For Zn3WN4 (Pmn2_1), which share of Zn replaced by Cd brings the band gap to 2.68 eV, within 0.07 eV? Each trial is an r2SCAN calculation in VASP 6.6.1. The available settings are 0, 16.7, 66.7, 83.3 and 100 %. There are no runs at any other setting.

First run, at 66.7 %: 1.80 eV.

100 % next, since the result is too low and a single run shows no direction. It gives 1.50 eV.

The step went the wrong way, so we switch sides to 0 %. It gives 2.99 eV.

Draw a straight line through the last two points: it hits the target near 21 %. We take 16.7 %, the closest setting, and get 2.63 eV.

Inside the tolerance. The search finishes after four runs.